# Selecting from films with (010) faces that contain arsenic by electron affinity

Among 9 films with (010) faces that contain arsenic, we look for an electron affinity of 4.407 eV within 0.040 eV, computing each candidate with LDA in GPAW. Before these calculations, we relax the crystal structures with r2SCAN. The following table gives the band gap of the candidates, as obtained in earlier calculations.

| candidate | crystal structure | film | band gap (eV) |
|---|---|---|---|
| Al4Sb2AsP(010) | Cm | 4.1 Å | 1.84 |
| Al2Ga2AsP3(010) | Cm | 9.8 Å | 0.91 |
| Ga3In3Sb2As4(010) | Cm | 12.8 Å | 0.48 |
| Ga2InAsP2(010) | Cm | 8.0 Å | 1.16 |
| Al2GaAsP2(010) | Imm2 | 7.8 Å | 1.15 |
| AlIn2As3(010) | Imm2 | 6.3 Å | 0.47 |
| AlGa4As5(010) | Cm | 4.0 Å | 1.69 |
| Al2GaAs2P(010) | Imm2 | 17.8 Å | 0.96 |
| GaIn2AsP2(010) | Cc | 18.5 Å | 0.78 |

Among films with (010) faces that contain arsenic, a larger band gap has mostly gone together with a smaller electron affinity in earlier results, and the search makes use of this.

The search opens with AlIn2As3(010). Its electron affinity is 4.746 eV. This is too high, so we take a crystal with a larger band gap next: Al2Ga2AsP3(010), whose band gap is 0.91 eV. It gives 4.690 eV. To lower the result, we pick Ga2InAsP2(010), whose band gap is larger at 1.16 eV. The calculation gives 4.238 eV. The last two results define a line that meets the target at a band gap of roughly 1.07 eV. We choose Al2GaAsP2(010), with 1.15 eV, and get 4.465 eV. The search ends here without a match. The results so far and the search rule place the wanted band gap between 1.15 eV and 1.16 eV, but none of the untried candidates falls in that range. The closest value comes from Al2GaAsP2(010), at 4.465 eV.